This entry tracks a search for the thickness of a film with (010) faces that brings the electron affinity of ZnCd2Te2Se (Imm2) to 3.81 eV, within 0.01 eV, using PBE calculations in GPAW 26.7.0. The geometries used here come from an earlier relaxation with LDA, not with the method that produced the tabulated values. Bear in mind that we can only look at 4.3, 6.5, 8.7 and 10.9 Å, since those are the settings for which runs can be done here.

A first calculation at 10.9 Å yields 3.85 eV.

The first run sat at one end of the available settings and its value came out too high. That leaves only the settings on one side, so the next run uses 8.7 Å, which gives 3.81 eV. At 8.7 Å the result is 3.81 eV, close enough to 3.81 eV. The search took two runs.